The question is at which biaxial strain in the (001) plane the mean nearest-neighbour distance of SrHfO3 (I4/mcm) reaches 2.2245 Å, within 0.0020 Å. We answer it with PET-OMat-S calculations in UPET 0.3.1. Only the settings 0, +1.5, +3 and +4.5 % can be used here, so any value in between has to be judged from these runs.

Starting at +1.5 %, we obtain 2.2030 Å. At this point the result is too low. It is known that stretching a crystal usually moves its atoms apart. Following that, the next run uses +4.5 %, and the value there is 2.2245 Å. This falls inside the tolerance, so no further runs are needed. In total the search took two runs.